Goal: find the biaxial strain in the (001) plane at which Mg2SiSnN4 (C2) has a volume per atom of 12.48 Å³, give or take 0.03 Å³. Method: PBE in VASP 6.6.1. The runs are limited to the following settings: 0, +1.2, +2.4 and +3.6 %.

Starting point +3.6 %, result 12.98 Å³.
Stretching a crystal usually gives it more volume. Given that the value is too high, +1.2 % is the sensible next setting, and it gives 12.63 Å³.
Drawing a straight line through the last two results puts the target near +0.2 %. I ran the nearest setting, 0 %, and got 12.46 Å³.
That meets the target of 12.48 Å³ within the tolerance. The search is finished.